The question is which of 10 crystals of space group P1 has a minimum direct gap of 4.4 eV, within 0.2 eV. The minimum direct gap is calculated with r2SCAN in VASP, one candidate at a time. The mean nearest-neighbour distance for each candidate, from earlier calculations:

```
candidate       mean nearest-neighbour distance (Å)
Zn2Si2SbAsP2                                  2.339
ScInSiGeO7                                    1.753
Si5Ge7N16                                     1.756
SiO2                                          1.613
Mg3ZnSi2Sn2O12                                1.830
Zn2Sn2SbAsP2                                  2.460
ZrHf2SnO8                                     2.038
MgTiS3                                        2.371
PtSi3P2                                       2.286
GeO2                                          1.742
```

For crystals of space group P1, earlier results show a smaller minimum direct gap mostly in those with a larger mean nearest-neighbour distance. The search follows this. The search begins with PtSi3P2, whose minimum direct gap is 1.4 eV. The result is below the target, so I took Mg3ZnSi2Sn2O12, with a smaller mean nearest-neighbour distance of 1.830 Å. It gives 3.2 eV. Since the value is too low, the next choice is SiO2, whose mean nearest-neighbour distance is smaller at 1.613 Å. The result is 6.5 eV. The last two results give a linear estimate of about 1.751 Å for the mean nearest-neighbour distance. Among the remaining candidates, ScInSiGeO7 is nearest at 1.753 Å. It gives 4.0 eV. A linear estimate through the last two results puts the mean nearest-neighbour distance at about 1.731 Å. The nearest remaining crystal, GeO2 at 1.742 Å, gives 4.4 eV. GeO2 gives 4.4 eV, which meets the target. The search took five runs.